Calculations with PBEsol in the unnamed code were used to find at which share of Al replaced by Sc the bulk modulus of AlN (zinc blende) came to 199 GPa, within 3 GPa. The runs were restricted to the following settings: 0, 25, 50, 75 and 100 %.

The run at 100 % came first and gave 149 GPa.

The first run, at an extreme setting, had fallen short of the target. With only one direction open, 75 % came next. Its result was 158 GPa.

Since the previous step had not gone far enough, the next run went on to 50 %. It gave 169 GPa.

The result had moved toward the target without reaching it, so 25 %, further in the same direction, was tried next and gave 183 GPa.

The change was in the right direction but too small. A run further along, at 0 %, gave 200 GPa.

This met the tolerance, and the search stopped after five runs.

Interpolation between the runs placed the exact value of 199 GPa at roughly 1.5 %.